# Finding the pressure that gives SrMnBi2 (I4/mmm) the wanted density

The task is to find out at which pressure the density of SrMnBi2 (I4/mmm) equals 8.1 g/cm³, within 0.1 g/cm³, using calculations with PBEsol in CP2K 2026.2. We can only run the calculations at the following settings: 0, 1.5, 3 and 6 GPa. Values in between are not available.

For a start, we try 0 GPa, which gives 7.8 g/cm³. The current result is too low. We can use what we know, namely that pressure raises the density, to pick 3 GPa as the next setting. It gives 8.4 g/cm³.

The linear estimate from the last two runs is about 1.5 GPa. The closest setting we can use is 1.5 GPa, which gives 8.1 g/cm³. That is close enough to the target of 8.1 g/cm³, so the search stops here after three runs.